**How the change in volume per atom of LiZnAs (half-Heusler) depends on pressure: status of the search**

The question for LiZnAs (half-Heusler) is at which pressure its change in volume per atom reaches -3.8 %, within 0.3 %. I am answering it with LDA calculations in GPAW 26.7.0. My runs are restricted to 1.5, 3, 4.5 and 6 GPa.

At 6 GPa I get -7.3 %. First run: extreme setting, value too low. Remaining settings lie on one side. Run at 3 GPa gives -4.0 %. This meets the target within the tolerance, so I concluded the search after two runs.